# Search among crystals of three elements by transverse speed of sound

This section searches 12 crystals of three elements for one with a transverse speed of sound of 2.5 km/s, within 0.1 km/s, calculating one candidate at a time with revPBE+D3(BJ) in SIESTA 5.4.2. Already available for all candidates is the mean atomic mass, listed here.

```
candidate  structure  mean atomic mass (u)
Cd3Se2S        I-4m2                    88
In4As3P        P-43m                    89
Rb2ICl        P4/mmm                    83
ZnGeN2          P3m1                    42
H4NF          P6_3mc                     6
ZnSnN2          P3m1                    53
ZnSiN2          P3m1                    30
In4SbP3        P-43m                    84
ZnSiN2           R3m                    30
In2AsP         P-4m2                    84
Mg3Se2S        I-4m2                    44
Zn3Se2S        I-4m2                    64
```

Among crystals of three elements, a higher mean atomic mass has mostly gone with a lower transverse speed of sound in earlier results, and the search uses this as a guide.

For Cd3Se2S, the first candidate, the result is 1.5 km/s. Since the result is too low, the next candidate has a lower mean atomic mass. ZnSnN2, with 53 u, gives 2.8 km/s. Next is Zn3Se2S, with a mean atomic mass of 64 u, closest among the remaining candidates to the estimate of 61 u from a straight line through the last two results. It gives 2.3 km/s. In total, three runs were made. The results of those runs and the rule used to choose candidates suggest that the wanted crystal should have a mean atomic mass from 53 u to 64 u. No candidate left untried lies in that range. The closest result was 2.3 km/s, for Zn3Se2S.